## Screening of crystals that contain fluorine for a target band gap

Which of 12 crystals that contain fluorine has a band gap of 2.48 eV within 0.20 eV? To answer this, candidates were calculated one after another using HSE06@PBE as implemented in GPAW 26.7.0. The crystal structures had previously been relaxed with PBEsol.

The candidates and their known mean atomic mass are as follows.

| candidate | structure | mean atomic mass (u) |
|---|---|---|
| Na2ClF | R-3m | 25.1 |
| KSrCO3F | P-6m2 | 29.4 |
| Al2GaF9 | P-3m1 | 24.6 |
| SrPbNF | R3m | 82.0 |
| RbKBrF | Pmmm | 55.9 |
| NaLiSb2F12 | R-3m | 31.3 |
| BaBrF | P4/nmm | 78.7 |
| CaSnF4 | R-3m | 39.1 |
| K2ZnCdF6 | P4/mmm | 37.0 |
| CaHF | half-Heusler | 20.0 |
| NaLi2F3 | P2/m | 15.6 |
| LiAg3H4F8 | R-3m | 30.4 |

Previous results for crystals that contain fluorine show a general tendency for the band gap to be smaller when the mean atomic mass is higher, and candidates were chosen with this in mind.

Starting with CaSnF4, the calculated band gap is 4.53 eV. The value lies above the target. The next candidate, RbKBrF, has a higher mean atomic mass of 55.9 u and yields 5.82 eV. Contrary to the expected trend, RbKBrF moves the result away from the target, so the mean atomic mass cannot be the sole guide. Being above the target, this result points to a higher mean atomic mass. SrPbNF, with 82.0 u, was therefore calculated next and gives 2.36 eV. This crystal is therefore the one sought, and the search ends here.